## Selection of films that contain selenium by ionisation energy

The aim was to find which of 9 films that contain selenium had an ionisation energy of 4.239 eV, within 0.050 eV. The ionisation energy was calculated for one candidate at a time with PBE in GPAW. The structures used here had first been relaxed with LDA.

Values of the band gap were available from earlier calculations for all candidates. They are collected in the table below.

```
candidate         crystal structure                    film  band gap (eV)
Fe3Se2S4(001)                     –  8 Å, Se at the surface           0.40
ZnCd2Te2Se(010)                Imm2                   6.5 Å           1.28
CdHgSeS(11-20)                  R3m                   8.4 Å           1.13
ScIn3Te2Se2(100)                  –  8 Å, Se at the surface           0.86
Ge2Sb2Se5(010)                   Cm                   5.6 Å           0.89
Cd2SeS(100)                  Pmn2_1                   8.3 Å           1.80
In4Se3(100)                    Pnnm                  12.1 Å           0.20
LiBSe2(11-20)                  P3m1                   8.8 Å           1.27
GaTlSe2(100)                 I4/mcm                   3.9 Å           0.98
```

Earlier results for films that contain selenium showed that those with a larger band gap mostly had a higher ionisation energy. This guided the choice of candidates.

The search started from Cd2SeS(100), which gave 5.898 eV.

To bring the value down, a smaller band gap was needed. Fe3Se2S4(001), with a band gap of 0.40 eV, came next and gave 4.348 eV.

A straight line through the last two results put the target at a band gap of about 0.30 eV. Of the crystals left, In4Se3(100) came nearest (0.20 eV), and it gave 4.205 eV.

This crystal satisfied the target within the tolerance, and no further candidates were checked.